Na2SO4 (Fddd): finding the biaxial strain in the (001) plane that gives a chosen minimum direct gap

At what biaxial strain in the (001) plane does the minimum direct gap of Na2SO4 (Fddd) reach 5.004 eV, within 0.020 eV? Calculations with PBEsol in GPAW answer this question. Calculations can be run only at the settings 0, +1.5, +3 and +4.5 %.

The search starts at +3 %, where the value is 4.911 eV.

The first result is too low. A second run at 0 % is needed to see the trend, and it gives 5.129 eV.

A straight line through the last two runs reaches the target at about +1.7 %. The nearest available setting is +1.5 %, and it gives 5.015 eV.

This lies within the tolerance. The search ends here.